This section determines the pressure for which Li2O (antifluorite) has a band gap of 8.09 eV, with a tolerance of 0.02 eV. The calculations were done with ABINIT at the G0W0@LDA level. The crystal structures had been relaxed with r2SCAN before these calculations. Runs are limited to 0, 4, 8, 12 and 16 GPa.

The search starts at 0 GPa, with a result of 7.80 eV. Starting from an end setting gave a result that is too low. The search therefore proceeds in the one direction left open, to 4 GPa, where the result is 7.92 eV. A linear estimate from the last two points puts the target near 9.7 GPa. The run at 8 GPa, the closest available setting, gives 8.02 eV. The linear estimate is 10.8 GPa. The next run is therefore at 12 GPa, and it gives 8.08 eV. This meets the target of 8.09 eV within the tolerance, and the search stops here.

A complete list of the runs, in order of execution, follows.

| pressure (GPa) | band gap (eV) |
|---|---|
| 0 | 7.80 |
| 4 | 7.92 |
| 8 | 8.02 |
| 12 | 8.08 |